# Effect of biaxial strain in the (10-10) plane on the mean nearest-neighbour distance of Co4AgRh (P-6)

This section determines the biaxial strain in the (10-10) plane at which Co4AgRh (P-6) has a mean nearest-neighbour distance of 2.526 Å, within 0.002 Å, using PBE in VASP. Calculations can only be run at 0, +1.5, +3 and +4.5 %.

Starting at 0 %, the calculation yields 2.544 Å. A value that is too high, from a first run at an extreme setting, leaves settings on one side only. Next in line was +3 %, which gave 2.525 Å. With this, the search is complete after two runs. By interpolation, the value of exactly 2.526 Å corresponds to about +2.84 %.